Finding a crystal with the right formation energy among crystals that contain aluminium

The question here is which of 14 crystals that contain aluminium has a formation energy of -0.81 eV/atom, within 0.04 eV/atom. We calculate the formation energy one candidate at a time with PBE in ABINIT. The mean atomic mass is known for each crystal on the list:

| candidate | mean atomic mass (u) |
|---|---|
| Al2BP3 (Pm) | 26.28 |
| Al2Mo (P6/mmm) | 49.97 |
| Al5As2N3 (I-4m2) | 32.68 |
| BaCaAl4Ga4 (Cmmm) | 56.42 |
| AlGa3Sb3N (P3m1) | 76.93 |
| AlGa3As2P2 (Cm) | 55.99 |
| AlIn3N4 (P3m1) | 53.43 |
| Hf4NbAlC6 (C2) | 75.49 |
| TaAl2B6 (R-3m) | 33.31 |
| Al5AgS8 (F-43m) | 35.66 |
| MgAlInO4 (R3m) | 32.87 |
| Al3B5N8 (C2) | 15.44 |
| ScAlIn2N4 (Cm) | 44.70 |
| ScAl2InN4 (Ama2) | 33.72 |

Earlier results give a useful rule for crystals that contain aluminium: where the mean atomic mass is higher, the formation energy is mostly higher as well. We let this guide the choice.

We begin with AlGa3Sb3N. The calculation gives 0.12 eV/atom. The result exceeds the target. The next choice, AlIn3N4, has a lower mean atomic mass of 53.43 u and gives -0.18 eV/atom. Too high. ScAl2InN4, whose mean atomic mass is 33.72 u, is lower in mean atomic mass and gives -1.01 eV/atom. From the last two results, a straight line says we need a mean atomic mass of roughly 38.47 u. Among the remaining crystals, Al5AgS8 is nearest with 35.66 u. Its result is -0.96 eV/atom. As the result falls short of the target, ScAlIn2N4, with a higher mean atomic mass of 44.70 u, is calculated next and gives -0.65 eV/atom. Here is where the search stops. The rule that guided us, together with everything computed so far, puts the mean atomic mass we need somewhere between 35.66 u and 44.70 u, and none of the remaining candidates lies in that range. The nearest result came from Al5AgS8, with -0.96 eV/atom, compared with the target of -0.81 eV/atom.